Finding the pressure that brings TiCu (WC type) to a chosen Fermi velocity

To find where the Fermi velocity of TiCu (WC type) comes to 3.045 ×10⁵ m/s, within 0.009 ×10⁵ m/s, we vary the pressure and calculate each setting with PBEsol in VASP 6.6.1. Only the settings 0, 1.5, 3 and 4.5 GPa are available for calculation.

At 0 GPa, the calculation returns 2.931 ×10⁵ m/s. The search starts at an extreme setting, and the value there is too low. That leaves only one direction to go. Setting 3 GPa comes next and yields 3.021 ×10⁵ m/s.

A linear estimate places the target around 3.8 GPa. We take the nearest setting, 4.5 GPa, and obtain 3.065 ×10⁵ m/s. Neither 3 GPa nor 4.5 GPa hits the target within the tolerance, although these neighbouring settings bracket 3.045 ×10⁵ m/s. The closest result belongs to 4.5 GPa, at 3.065 ×10⁵ m/s. Drawing a straight line between the two gives an estimate of about 3.8 GPa for where the target lies.